### MgCO3 (R-3c): the biaxial strain in the (0001) plane needed for a target strain normal to the plane

At which biaxial strain in the (0001) plane does the strain normal to the plane of MgCO3 (R-3c) reach -1.270 %, within 0.100 %? WC calculations in SIESTA answer this. The accessible settings are limited to -1.5, -0.75, +0.75 and +1.5 %.

The search starts at -0.75 %, which gives 0.646 %. The value so far is too high. Since a crystal that is stretched in a plane usually gets thinner across it, the next run uses +0.75 %, which gives -0.627 %. By a linear estimate the target lies at about +1.51 %. The run at +1.5 %, the nearest setting, gives -1.212 %. The value falls within the tolerance, and no further runs are needed.